Problem: find one of 10 crystals of space group R3m with a band gap of 0.88 eV, allowing 0.10 eV. Calculations use GLLB-SC in GPAW, one candidate at a time. All structures had been relaxed with r2SCAN before these calculations were made.

The table lists the known mean atomic mass of every candidate.

| candidate | mean atomic mass (u) |
|---|---|
| ZnCdSe2 | 83.9 |
| AlInAsP | 61.9 |
| BaPH | 56.4 |
| AgCNO | 37.5 |
| Sn4Se3S5 | 72.7 |
| Ba3AsPO8 | 49.7 |
| GeTe | 100.1 |
| BaSbH | 86.7 |
| Tl3BiSe3 | 151.3 |
| MgZn4Hg3S8 | 71.5 |

For crystals of space group R3m, earlier results indicate that the band gap is mostly smaller where the mean atomic mass is higher. The choice of candidates follows this trend.

The first candidate is BaPH. Its band gap comes out as 2.10 eV.

The result exceeds the target. We therefore choose Sn4Se3S5, whose mean atomic mass is higher (72.7 u), and obtain 1.48 eV.

A straight line through the last two results puts the target at a mean atomic mass of about 88.5 u. Of the remaining candidates, BaSbH comes nearest (86.7 u). It gives 1.18 eV.

From the last two results, a linear estimate gives a mean atomic mass of roughly 100.7 u. Among the candidates left, GeTe is nearest with 100.1 u. The result is 0.88 eV.

Since this agrees with the target 0.88 eV, the crystal sought has been found.